The in-plane stress of LaRh2As2 (P4/nmm) should come to −2.457 GPa, give or take 0.200 GPa. We vary the biaxial strain in the (001) plane and compute the in-plane stress with PBE in Quantum ESPRESSO. Calculations exist for -1.5, -0.75, +0.75 and +1.5 % and for no other settings.

A first calculation at +0.75 % returns 1.114 GPa. Because more stretching needs more tensile stress, a result that is too high calls for a move toward −1.5 %. That run gives −2.364 GPa. The value is close enough. The search ends after two runs.